Matching a wanted density of states near the Fermi level within films with (11-20) faces

Which of 15 films with (11-20) faces has a density of states near the Fermi level of 0.76 states/eV per atom, within 0.03 states/eV per atom? Candidates are calculated one at a time, using LDA in CP2K 2026.2. Earlier calculations give the mean nearest-neighbour distance of each candidate:

\begin{tabular}{lrrr}
\hline
candidate & crystal structure & film & mean nearest-neighbour distance (Å) \\
\hline
MoC(11-20) & WC type & 7.3 Å & 2.0949 \\
Cu2AgSn(11-20) & P-6m2 & 4.1 Å & 2.4664 \\
SiGe2C(11-20) & P3m1 & 3.5 Å & 1.9447 \\
La3Cu4Hg2(11-20) & – & 8 Å, Cu at the surface & 2.7081 \\
CdSnAs2(11-20) & R-3m & 6.0 Å & 2.6603 \\
Y(11-20) & hcp & 9.0 Å & 3.3744 \\
SiGe2Pb(11-20) & P3m1 & 6.3 Å & 2.4563 \\
NiGe(11-20) & R-3m & 7.0 Å & 2.3677 \\
NiCuSb2(11-20) & P-3m1 & 14.2 Å & 2.5092 \\
AlNi(11-20) & R-3m & 6.8 Å & 2.3954 \\
NiTe2(11-20) & CdI2 type & 9.6 Å & 2.4670 \\
La3Cd4Hg2(11-20) & – & 8 Å, Cd at the surface & 3.0153 \\
Al2CS(11-20) & R3m & 5.1 Å & 1.8858 \\
Al(11-20) & hcp & 9.9 Å & 2.7210 \\
La2Ni2I(11-20) & P-6m2 & 6.1 Å & 2.7287 \\
\hline
\end{tabular}

Among films with (11-20) faces, a larger mean nearest-neighbour distance mostly goes with a higher density of states near the Fermi level. Earlier results show this. The choice of candidate follows it.

First up: Al2CS(11-20), with a calculated density of states near the Fermi level of 0.24 states/eV per atom.

That is too low. The next candidate has a larger mean nearest-neighbour distance: NiGe(11-20), at 2.3677 Å. It gives 0.62 states/eV per atom.

Linear estimate for the mean nearest-neighbour distance: about 2.5452 Å. Nearest remaining candidate: NiCuSb2(11-20), at 2.5092 Å. Result: 0.44 states/eV per atom.

Against expectation, NiCuSb2(11-20) moved the result away from the target. The mean nearest-neighbour distance does not explain everything. Because the result lies below the target, the choice falls on a crystal with a larger mean nearest-neighbour distance, namely La2Ni2I(11-20) (2.7287 Å). The calculated value is 1.02 states/eV per atom.

A straight line through the last two results points to a mean nearest-neighbour distance of roughly 2.6303 Å. Among those left, CdSnAs2(11-20) is nearest with 2.6603 Å. Its result is 0.74 states/eV per atom.

This is the crystal that was looked for. The search took five runs.